Share of Ru replaced by Fe as a control on the lattice parameter a of RuSi (P2_13)

We search for the share of Ru replaced by Fe that brings the lattice parameter a of RuSi (P2_13) to 4.7331 Å within 0.0030 Å, using PBE in VASP. Runs are available at 0, 6.25, 12.5 and 25 % and at no other setting.

At 12.5 %, the first calculation yields 4.7042 Å. Too low so far. Lacking a direction from a single run, we calculate at 0 % and obtain 4.7351 Å. This is within the tolerance, so the search ends.